# Search over pressure for a target mean nearest-neighbour distance of Rb3CrBr6 (I4/mmm)

At which pressure does the mean nearest-neighbour distance of Rb3CrBr6 (I4/mmm) reach 2.684 Å, within 0.008 Å? PBEsol calculations in GPAW answer this. The available settings are 0, 2, 4 and 8 GPa, and no others.

Starting point: 0 GPa, giving 2.739 Å. The current result is too high. Because pressure usually brings the atoms closer together, the step goes to 2 GPa. It gives 2.680 Å. That meets the target 2.684 Å within the tolerance. Search complete after two runs. Exactly 2.684 Å would require about 1.86 GPa, by interpolation between the runs.